Task: find the thickness of a film with (11-20) faces at which the ionisation energy of AlIn2Sb2As (P3m1) reaches 5.058 eV, within 0.010 eV. Calculations with PBEsol in GPAW answer this. Permitted settings for the runs are 4.4, 6.6, 8.9 and 11.1 Å. Intermediate values are not available.

Starting at 8.9 Å gives 4.851 eV. This is too low, and one run does not show which direction raises it. A second run at 6.6 Å gives 4.881 eV. Right direction, too short a step. At 4.4 Å the result is 5.059 eV. This is close enough to 5.058 eV. The search is complete.